We determine, through calculations with PBE in VASP, the biaxial strain in the (11-20) plane at which the volume per atom of Co3PtSi3Ge (R3) equals 12.39 Å³ within 0.01 Å³. Only the settings -0.75, 0, +0.75 and +1.5 % were available for the calculations, and any answer must be drawn from them.

The search opens with a run at 0 %, which gives 12.20 Å³. The value so far was too low. Because stretching a crystal usually gives it more volume, the next run used +1.5 %, which gave 12.39 Å³. After two runs, the setting +1.5 % gives 12.39 Å³, which meets the target of 12.39 Å³.